We calculate the band gap of 15 crystals of 5 elements one after another, with HSE06@PBE in GPAW 26.7.0, until one lands within 0.300 eV of 5.128 eV. All structures were relaxed with PBEsol before these calculations.

The mean atomic mass of each candidate, known beforehand, appears below.

\begin{tabular}{lrr}
\hline
candidate & structure & mean atomic mass (u) \\
\hline
Cd5PbTeSe2S3 & Cm & 95.91 \\
Cs4NaLiGa2Cl12 & R3m & 56.32 \\
CsBe2BO3F2 & R32 & 27.53 \\
Al5Ga2InAs6P2 & Pm & 56.29 \\
BaCSIN & P2\_1/m & 64.46 \\
RbPbIBrCl & Pmmm & 106.98 \\
Mg3CdHgSe4S & Pm & 73.39 \\
BaSrZrSnO6 & P4mm & 53.09 \\
Hf3Si2GeSn2O16 & Pmm2 & 48.24 \\
Y2Al4GaInN8 & C2/m & 36.40 \\
BaAlBO3F2 & P-62c & 32.64 \\
CsKAgSbCl6 & F-43m & 61.43 \\
Mg6Zn4CdHgO12 & P1 & 38.01 \\
K3NaTeSeO6 & P3 & 36.90 \\
BaSrZrPbO6 & F-43m & 61.94 \\
\hline
\end{tabular}

Earlier results on crystals of 5 elements guide the selection. Where the mean atomic mass is higher, the band gap is mostly smaller.

We start with BaSrZrSnO6. Its band gap comes out as 4.209 eV. The result falls short of the target. We move to a lower mean atomic mass and pick Hf3Si2GeSn2O16 (48.24 u), which gives 4.027 eV. For Hf3Si2GeSn2O16, the value moves the wrong way. The mean atomic mass alone does not settle the outcome. Since the value is too low, we choose K3NaTeSeO6, whose mean atomic mass is lower at 36.90 u. Its result is 5.215 eV. The value falls within the tolerance, which makes this the crystal the search looks for.